The task is to find the pressure at which Al (fcc) has a density of 2.98 g/cm³, within 0.02 g/cm³, using EAM in LAMMPS. The choice is limited to 0, 4, 8, 12 and 16 GPa, since runs are possible only there.

The search starts at 4 GPa, which gives 2.86 g/cm³.

The value so far is too low. Since pressure raises the density, the next setting is 8 GPa, which gives 2.97 g/cm³.

This meets the target of 2.98 g/cm³ within the tolerance after two runs.